The aim of this search is to find the biaxial strain in the (100) plane at which the band gap of ZrPtSe4 (P2/c) reaches 0.78 eV, within 0.01 eV. Each setting is checked by a calculation with HSE06@PBE in GPAW 26.7.0. The structures used here were relaxed beforehand with PBE+D3(BJ), a separate method from the one used for the properties. Runs are possible only at the following settings: -1, -0.5, 0, +0.5 and +1 %.

Starting at 0 %, the workflow obtains 0.84 eV. As the result is too high and the direction of change is not yet known, the workflow tries −1 % next and obtains 0.94 eV.

The linear estimate from the last two runs is about +0.60 %. Taking the nearest available setting, +0.5 %, the calculation gives 0.79 eV. The result is within the tolerance, so the workflow accepts it and stops the search.